Screening crystals that contain oxygen for a target density

To find which of 12 crystals that contain oxygen reaches a density of 5.8 g/cm³ within 0.2 g/cm³, candidates are calculated in turn with rev-vdW-DF2 in VASP 6.6.1.

The mean atomic mass of each candidate is known beforehand and appears in the table below.

```json
[
  {"candidate": "Ag2TeO3", "structure": "Pma2", "mean atomic mass (u)": 65},
  {"candidate": "Pb3O4", "structure": "P2_1/c", "mean atomic mass (u)": 98},
  {"candidate": "ZnSn3O4", "structure": "P4mm", "mean atomic mass (u)": 61},
  {"candidate": "Bi2SeO5", "structure": "Aem2", "mean atomic mass (u)": 72},
  {"candidate": "ZnGa2SnO6", "structure": "P-6m2", "mean atomic mass (u)": 42},
  {"candidate": "WMoO4", "structure": "P-6m2", "mean atomic mass (u)": 57},
  {"candidate": "HfSnO4", "structure": "P-4m2", "mean atomic mass (u)": 60},
  {"candidate": "H2SeO3", "structure": "P1", "mean atomic mass (u)": 21},
  {"candidate": "WMoO6", "structure": "Pm", "mean atomic mass (u)": 47},
  {"candidate": "NiPtO4", "structure": "P2/m", "mean atomic mass (u)": 53},
  {"candidate": "PtO2", "structure": "CdI2 type", "mean atomic mass (u)": 76},
  {"candidate": "Sc2BiBrO4", "structure": "P4/mmm", "mean atomic mass (u)": 55}
]
```

The search is guided by a trend seen in earlier results for crystals that contain oxygen, where a higher mean atomic mass mostly comes with a higher density.

For H2SeO3, the first candidate, the result is 3.3 g/cm³.

The value is below the target. The next candidate therefore has a higher mean atomic mass: WMoO6, at 47 u, gives 6.1 g/cm³.

A straight line through the last two results puts the target at a mean atomic mass of about 44 u. Of the crystals left, ZnGa2SnO6 comes nearest (42 u), and it gives 5.9 g/cm³.

This is the crystal the search was looking for, so no further candidates need to be checked.